Target: a band gap of 6.32 eV for CsCl (CsCl type), within 0.02 eV. Setting varied: pressure. Method: HSE06 in PySCF 2.15.1. Structure relaxation was done with PBEsol prior to the calculations listed here. The data set covers 0, 1.5, 3, 4.5 and 6 GPa and no other settings.

The first run, at 0 GPa, gives 6.63 eV. The first run used a setting at one end of the range. Its result was too high. Only settings on one side are left. The next run uses 1.5 GPa and gives 6.52 eV. By a straight line through the last two points, the target lies at about 4.2 GPa. Nearest setting: 4.5 GPa. Result: 6.31 eV. This is within the tolerance. The search ends here.